The target is a mean nearest-neighbour distance of 2.572 Å for FePd (CsCl type), with a tolerance of 0.002 Å, and the setting to be varied is the pressure. The calculations are done with PET-OMat-S in UPET. It should be kept in mind that the runs are restricted to the settings 0, 1.5, 3 and 4.5 GPa.

At 0 GPa, the first run gives a value of 2.638 Å.

So far the value is too high. Since pressure usually brings the atoms closer together, the next setting should lie on the side that corrects this, and 3 GPa was chosen. It gave 2.578 Å.

The last step went in the right direction but not far enough, so the next run is made further on, at 4.5 GPa. It gives 2.573 Å.

This result lies close enough to the target, so no further runs are needed.